We look for a crystal with a minimum direct gap of 1.5 eV, give or take 0.1 eV, among 10 crystals that contain sulfur. The minimum direct gap is computed for one candidate after another, with r2SCAN+D3(BJ) in VASP. For the structures, we relied on a prior relaxation with r2SCAN.

The mean atomic mass of each candidate is known beforehand and is shown below.

| candidate | structure | mean atomic mass (u) |
|---|---|---|
| K5NaS3 | P-62m | 34.96 |
| SnSeS | Imma | 76.58 |
| Mg2Zn2Te3S | Pmm2 | 74.28 |
| Ge4Se7S | C2 | 72.95 |
| Mg3HgSe2S2 | P3m1 | 61.95 |
| Zn3CdS4 | Pmm2 | 54.60 |
| MgS | P6_3mc | 28.18 |
| ZnAg2HgAs2S6 | P1 | 68.66 |
| Mg2Hg2Te3S | Pmm2 | 108.08 |
| Cd4TeSe2S | Pmm2 | 95.91 |

For crystals that contain sulfur, earlier calculations suggest that the mean atomic mass and the minimum direct gap tend to move in opposite directions: a higher mean atomic mass mostly means a smaller minimum direct gap. That guides which candidate to try.

First up is K5NaS3, with a minimum direct gap of 1.9 eV. Being too high, this points towards a higher mean atomic mass. The candidate Mg3HgSe2S2, with a mean atomic mass of 61.95 u, gives 1.5 eV. So this is the one, and no further candidates need checking.